For KF (rock salt), the pressure is to be found at which the mean nearest-neighbour distance equals 2.49 Å within 0.01 Å. To this end, a series of calculations is performed in VASP with r2SCAN. Runs were possible at 0, 4, 8 and 12 GPa only, and the discussion below is confined to these settings.

As a starting point, the calculation at 0 GPa gives 2.66 Å. At 8 GPa, the calculation gives 2.53 Å. This setting was selected because the preceding value was too high and because pressure usually brings the atoms closer together. Linear estimation from the two latest runs suggests a setting of about 10.5 GPa. The nearest available choice, 12 GPa, is calculated next and yields 2.49 Å. With 2.49 Å at 12 GPa, the target of 2.49 Å is met, and the search ends after three runs.